**Value of the biaxial strain in the (001) plane for a chosen mean nearest-neighbour distance in SrCaTi2O6 (I-42m)**

The task is to find the biaxial strain in the (001) plane at which SrCaTi2O6 (I-42m) has a mean nearest-neighbour distance of 2.0457 Å, within 0.0010 Å, using PBEsol in VASP 6.6.1. Calculations are available only at the following settings: -1.6, -0.8, 0, +0.8 and +1.6 %.

The first run, at 0 %, gives 2.0592 Å.
The result is too high, and because stretching a crystal usually moves its atoms apart, the next setting is -0.8 %. It yields 2.0522 Å.
By a linear estimate, the target lies at about -1.54 %. The next run uses the nearest available setting, -1.6 %, and gives 2.0455 Å.
The result meets the target of 2.0457 Å within the tolerance, so no further run is needed. The search took three runs.